**Tuning the strain normal to the plane of Au3Pt2 (R-3m) by biaxial strain in the (0001) plane**

At which biaxial strain in the (0001) plane does the strain normal to the plane of Au3Pt2 (R-3m) come to 0.9 %, within 0.2 %? I settle this with EAM calculations in LAMMPS 22 Jul 2025. The protocol allows runs at -2, -1, +1 and +2 % and at no other settings.

I begin with a run at +2 % and obtain -2.0 %. So far the value is too low. It is known that a crystal that is stretched in a plane usually gets thinner across it. I therefore choose +1 % as the next setting and obtain -1.0 %. The linear estimate from the last two runs is about -0.9 %. The closest setting is -1 %. It gives 1.0 %. The result lies within the tolerance. I end the search after three runs.